Adjusting the strain along [0001] under uniaxial stress to set the volume per atom of GaAlP2 (P3m1)

We look for the strain along [0001] under uniaxial stress that brings the volume per atom of GaAlP2 (P3m1) to 20.104 Å³, with a tolerance of 0.030 Å³. The calculations use LDA as implemented in VASP 6.6.1. The calculations are limited to a fixed set of settings, namely -1.5, 0, +1.5 and +3 %.

We start at 0 %, which gives 19.905 Å³.

So far the value is too low. Since stretching a crystal usually gives it more volume, the next run moves to the side that this points to, with +3 %, and gives 20.286 Å³.

A linear estimate from the last two results puts the target near +1.6 %. We therefore run at +1.5 %, the closest available setting, and obtain 20.092 Å³.

Since this lies within the tolerance, no further runs are needed.